Finding the biaxial strain in the (0001) plane that gives ZrSe2 (CdI2 type) a chosen volume per atom

At which biaxial strain in the (0001) plane does the volume per atom of ZrSe2 (CdI2 type) come to 23.193 Å³, within 0.050 Å³? Calculations with LDA in SIESTA 5.4.2 answer this. Runs are available only at the following settings: -1.5, -0.75, 0, +0.75 and +1.5 %.

The first run, at 0 %, gives 23.422 Å³. So far the result is too high. It is known that stretching a crystal usually gives it more volume, which points the search toward -1.5 %. That run gives 22.909 Å³.

A linear estimate based on the last two runs suggests -0.67 %. Since -0.75 % is the nearest setting available, that is where the next run goes. It gives 23.163 Å³. That falls within the tolerance, which completes the search in three runs.